**Pressure that gives Pd8SiGe3 (Pmm2) the wanted lattice parameter b**

The goal is a lattice parameter b of 5.5850 Å for Pd8SiGe3 (Pmm2), within 0.0100 Å. The setting varied is the pressure. Calculations use r2SCAN in VASP 6.6.1. The available settings are limited to 0, 4, 8 and 16 GPa.

The starting setting is 0 GPa. The calculated value there is 5.6686 Å. The current value is too high. It is known that pressure usually shortens the lattice parameters. The search therefore moves to 4 GPa, which gives 5.5826 Å. The result is close enough to the target. The search finishes after two runs. The exact target of 5.5850 Å corresponds to about 3.89 GPa, interpolated from the runs.